This brief seeks the pressure that brings the lattice parameter a of Te2C (Pbcn) to 6.28 Å within 0.01 Å, using rVV10 in the unnamed code. Runs can be performed only at 0, 0.5, 1 and 2 GPa.

At 0 GPa, the first result is 6.43 Å. 1 GPa is chosen next because the value is too high and pressure usually shortens the lattice parameters. It gives 6.29 Å. This is within the tolerance, so the search ends.